### Matching a desired ionisation energy among single layers

This search aims to find which of 12 single layers reaches an ionisation energy of 5.14 eV, to within 0.10 eV. The calculations use HSE06@PBE in GPAW 26.7.0, one crystal after another. The geometry of each crystal came from an earlier relaxation with r2SCAN, a method other than the one used for the values here. For every candidate, the band gap is known from previous calculations, as the following table shows.

\begin{tabular}{lr}
\hline
candidate & band gap (eV) \\
\hline
SbPO4 & 5.95 \\
ZnSiCl6 & 5.34 \\
Ga3TeSe2 & 2.34 \\
GeAsSe & 2.69 \\
ZrCl2 & 1.15 \\
GeBiSbTe4 & 1.21 \\
Zr2PtSe2S4 & 1.97 \\
RbF & 6.62 \\
ZrHfS4 & 2.20 \\
WO2 & 2.17 \\
LaTe2I2 & 1.76 \\
Al3TeSeS & 2.54 \\
\hline
\end{tabular}

In earlier calculations on single layers, a larger band gap has mostly been accompanied by a higher ionisation energy, which gives the search a sensible direction. The search starts with RbF, which gives 7.32 eV. The value lies above the target. A smaller band gap is needed, and GeAsSe, with 2.69 eV, gives 6.18 eV. Being too high, the result points towards a smaller band gap, so ZrCl2 is tried next. Its band gap is 1.15 eV, and it yields 4.70 eV. Following a straight line through the last two points leads to a band gap of about 1.61 eV. The best match left is LaTe2I2, with 1.76 eV, and the calculation returns 6.08 eV. Joining the last two results with a straight line points to a band gap of about 1.34 eV. Among those still untried, GeBiSbTe4 (1.21 eV) is nearest, and its result is 5.20 eV. That falls inside the tolerance, so this is the crystal the search set out to find.